# Finding the share of Ga replaced by In that gives Ga3AsP2 (Cc) a chosen volume per atom

For Ga3AsP2 (Cc), we need the share of Ga replaced by In at which its volume per atom comes to 21.2 Å³ within 0.3 Å³. We find it with r2SCAN runs in the unnamed code. The available settings are 0, 33.3, 66.7, 83.3 and 100 %, and runs are limited to these.

We start at 100 % and obtain 26.6 Å³. Starting from an extreme setting left just one direction open once the first value proved too high. Next in line is 66.7 %, which yields 24.6 Å³. Next, a linear estimate: about 10 %. The nearest available setting is 0 %, and it gives 21.0 Å³. That is close enough to the target of 21.2 Å³, and the search stops here.